Exercise: at which pressure does the volume per atom of Ta3Nb5N8 (Pm) reach 10.234 Å³, within 0.030 Å³? We answer this with calculations using PET-OMAD-S in UPET. Only the following settings can be computed: 0, 4, 8 and 16 GPa.

The first run is at 0 GPa. It gives 10.443 Å³. We have a value that is too high. It is known that pressure lowers the volume per atom. This points to 8 GPa as the next setting. That run gives 10.181 Å³. Now the target is bracketed by 0 GPa and 8 GPa. A run at 4 GPa gives 10.308 Å³. The answer is that no available setting works. The target 10.234 Å³ lies between the results of the neighbours 4 GPa and 8 GPa, and both are outside the tolerance. The closest is 8 GPa, giving 10.181 Å³. A straight line through the two results reaches the target near 6.3 GPa.